Searching crystals of space group P1 for a target band gap

We have 10 crystals of space group P1 and want the one whose band gap is 3.8 eV, within 0.1 eV. Each candidate gets its own PBE calculation in CP2K 2026.2, one after another. The geometries used here come from an earlier relaxation with PBEsol. Each candidate's mean atomic mass is already available, as listed here:

| candidate | mean atomic mass (u) |
|---|---|
| La3Y3TaNbSe14 | 93.77 |
| La3Y3TaNbO14 | 53.70 |
| Mg3ZnSi4N8 | 22.67 |
| Zr2HfSi3N8 | 39.80 |
| SiGe2SnO8 | 35.00 |
| Ti2SiGeN4O2 | 28.45 |
| Zn10Te3SeS6 | 65.40 |
| Sc2Al4GaInO12 | 28.72 |
| YAlGaN3 | 37.94 |
| La3Y3TaNbS14 | 63.92 |

Earlier results for crystals of space group P1 show that a higher mean atomic mass mostly goes with a smaller band gap, and we use that to pick the next candidate.

1. The first calculation is for Zr2HfSi3N8, and the result is 2.6 eV.
2. Since that is too low, Mg3ZnSi4N8, with a lower mean atomic mass of 22.67 u, is next. Result: 3.8 eV.

That settles it: this crystal is the one we were looking for.